Minimum direct gap across crystals that contain tellurium: search for a target value

Among 15 crystals that contain tellurium, we look for one whose minimum direct gap equals 1.48 eV, within 0.03 eV, calculating one candidate after another with MS2 in GPAW. A relaxation with PBE+D3(BJ) precedes these calculations and supplies the crystal structures. The following table gives the mean atomic mass of the candidates, known before the search.

\begin{tabular}{lrr}
\hline
candidate & structure & mean atomic mass (u) \\
\hline
GaTe & R3m & 98.7 \\
In8Te3Se3S2 & P3m1 & 100.1 \\
Bi2Te3 & R-3m & 160.2 \\
Mo2Te2SeS & P3m1 & 93.0 \\
MoTeSe & P-6m2 & 100.8 \\
Ga4Te3S & P3m1 & 86.7 \\
GaTe & P6\_3mc & 98.7 \\
WMoTe2Se2 & P-6m2 & 115.5 \\
Al4TeSe2S & P3 & 53.2 \\
Mo2TeSe2S & P3m1 & 84.9 \\
InTe & P6\_3/mmc & 121.2 \\
Ga3Te2Se & C2/m & 90.6 \\
Ga2TeSe & P-3m1 & 86.5 \\
Ga4TeSe3 & P3m1 & 80.4 \\
ScBi2SbTe4Se2 & Pm & 125.3 \\
\hline
\end{tabular}

Earlier results for crystals that contain tellurium show that those with a higher mean atomic mass mostly have a smaller minimum direct gap. This guides the choice of the next candidate.

1. We start with GaTe (R3m), which gives 0.77 eV.
2. This is too low, so the next candidate has a lower mean atomic mass: Al4TeSe2S, at 53.2 u. It gives 1.48 eV.

The search therefore ends with this crystal as the one sought.